Setting the band gap of CsCl (rock salt) by varying the biaxial strain in the (001) plane

The target is a band gap of 4.80 eV for CsCl (rock salt), with a tolerance of 0.01 eV. The setting to be varied is the biaxial strain in the (001) plane. All runs use PBEsol in VASP 6.6.1. Runs are possible at -2, -1, 0, +1 and +2 %, and at no other setting.

The search starts at 0 %, which gives 4.88 eV. The result lies too high. A single run cannot tell us the direction. A second run at +2 % gives 4.76 eV.

A straight line through the two latest results suggests about +1.3 %. Since +1 % is the nearest setting, we run there. It gives 4.82 eV. No available setting meets the target. The results for +1 % and +2 % enclose 4.80 eV, yet both fall outside the tolerance. Of these, +1 % comes nearest, with 4.82 eV. Linear interpolation places the target at about +1.3 %.